**Finding the pressure that gives AlCo (CsCl type) a desired Fermi velocity**

Suppose we need the Fermi velocity of AlCo (CsCl type) to be 2.775 ×10⁵ m/s, within 0.007 ×10⁵ m/s. Calculations with MS2 in GPAW tell us which pressure achieves this. Calculations are available only at the following settings: 0, 3, 6 and 9 GPa.

Starting at 0 GPa, the result is 2.723 ×10⁵ m/s. The opening run was placed at the edge of the range of settings. Its result fell short of the target, which leaves only the settings on one side to explore. Moving to 3 GPa gives 2.772 ×10⁵ m/s. This is close enough to 2.775 ×10⁵ m/s to end the search, which took two runs in total.